This experiment searches 15 crystals that contain lanthanum for a bulk modulus of 150.61 GPa, with a tolerance of 4.00 GPa. The bulk modulus of each candidate is obtained separately with MACE-MPA-0 in MACE 0.3.16.

The table below lists the volume per atom of each candidate, taken from earlier calculations.

| candidate | structure | volume per atom (Å³) |
|---|---|---|
| La2Al8Fe | P4/mmm | 19.741 |
| La2GaNi8Cu | P-6m2 | 14.835 |
| La2ScGaO6 | P4/mmm | 12.736 |
| La2CdS4 | spinel | 29.263 |
| LaTa2AlO8 | Cm | 14.816 |
| La3Sn2N3O4 | Immm | 14.783 |
| Li2LaGa | Heusler | 20.278 |
| LaY3O6 | Pm | 14.602 |
| La2YGaO6 | R-3 | 13.908 |
| Li2LaSn | Heusler | 21.461 |
| LaScAl2O6 | P-3m1 | 12.005 |
| La2TiSnO6 | R-3 | 14.756 |
| LaScRu2O6 | R3 | 12.375 |
| LiLa2ZnTl2 | P-6m2 | 26.104 |
| La3Y3TaNbS14 | P1 | 23.869 |

Among crystals that contain lanthanum, earlier calculations indicate that a larger volume per atom usually goes with a lower bulk modulus, and the search is guided accordingly. Li2LaGa is calculated first, giving a bulk modulus of 52.25 GPa. Since the value lies below the target, LaScAl2O6 is chosen for its smaller volume per atom of 12.005 Å³. Its result is 153.71 GPa. The crystal sought has thus been found, and the search is complete.